Target: a formation energy of -3.0166 eV/atom, give or take 0.1000 eV/atom. Candidates: 16 crystals that contain hafnium. Method: PBE in SIESTA 5.4.2, one crystal per run. Each candidate with its mean atomic mass, which we already have:

```
candidate   structure  mean atomic mass (u)
HfGaHg          P-6m2                149.60
HfMnO3            R3c                 56.29
ScZr2HfN       Cmc2_1                 83.98
HfSi2SnC2        Imm2                 62.90
Hf3WO8           Cmmm                 70.61
Zr3Hf4Sn         Pmm2                138.29
Zr2HfO6         P-3m1                 50.77
HfTi3Si8         Imm2                 45.56
Hf3SnPb2O9     P4/mmm                 80.84
HfMoN2           Pmm2                 75.61
BaHfTiSnO6      F-43m                 57.84
Hf4SeS7           R3m                 84.78
ZrHfRe2W2        Imm2                168.30
BaHfAl2O6         R32                 46.58
Zr3Hf3C2N2        R-3                 86.12
HfTaNi6         P-6m2                 88.95
```

For crystals that contain hafnium, earlier results point one way: a higher mean atomic mass mostly comes with a higher formation energy. The choice of candidate follows this.

The first run, for HfGaHg, gives -0.2886 eV/atom. Since that is too high, we pick a crystal with a lower mean atomic mass, namely Hf3WO8 at 70.61 u. It gives -3.0604 eV/atom. That settles it. This crystal is the one looked for.